**Locating the biaxial strain in the (001) plane at which TiSnPb2O6 (Pmm2) attains a prescribed mean nearest-neighbour distance**

We ask what biaxial strain in the (001) plane brings the mean nearest-neighbour distance of TiSnPb2O6 (Pmm2) to 2.0702 Å, allowing a deviation of 0.0006 Å. The answer is sought through calculations with PBE in VASP 6.6.1. The calculations, however, can be carried out only at the settings -1, -0.5, 0, +0.5 and +1 %, and the answer must therefore be sought among these values.

Starting at -1 %, one obtains 2.0584 Å. It is known that stretching a crystal usually moves its atoms apart. With the current value too low, this fixes the side on which the search must continue, and the run with -0.5 % returned 2.0619 Å. On a linear estimate based on the last two runs the target lies at roughly +0.69 %. Of the settings available, +0.5 % comes closest, and there the result is 2.0676 Å. A straight line through the last two runs reaches the target at about +0.96 %. The nearest available setting is +1 %, which gives 2.0701 Å. That is close enough to 2.0702 Å, so no further run is needed.